### Pressure needed for a chosen Fermi velocity in I (I4/mmm)

At which pressure does the Fermi velocity of I (I4/mmm) reach 12.9 ×10⁵ m/s, within 0.1 ×10⁵ m/s? Calculations with r2SCAN in VASP are used to find out. Structure relaxation was done separately, with r2SCAN+D3(BJ), ahead of the calculations reported here. For this, the options are 0, 2, 4 and 6 GPa, with nothing outside that list.

At 2 GPa, the first result is 13.3 ×10⁵ m/s.

This is too high, and the right direction is not yet known. At 0 GPa, the second run gives 12.9 ×10⁵ m/s.

That falls within tolerance, which finishes the search in two runs.